Calculations with PBEsol in GPAW are used to find out at which strain along a shortest lattice vector under uniaxial stress the electron affinity of GeSnO4 (single layer) equals 5.433 eV, within 0.006 eV. Only the following settings are available for runs: -1.6, -0.8, 0, +0.8 and +1.6 %.

Starting at 0 %, we find 5.476 eV. The first value lies above the target. To learn which way to move, we add a run at +0.8 %, giving 5.509 eV.

The linear estimate from the last two runs is about -1.04 %. The nearest setting we can use is -0.8 %, and it yields 5.446 eV. Not far enough yet. The next setting along the same direction is -1.6 %, and it gives 5.416 eV. The available settings -1.6 % and -0.8 % are neighbours, and the target of 5.433 eV lies between their results, yet neither result is within the tolerance. The closest of the two is -0.8 %, with 5.446 eV. A straight line between the two results reaches the target at about -1.15 %.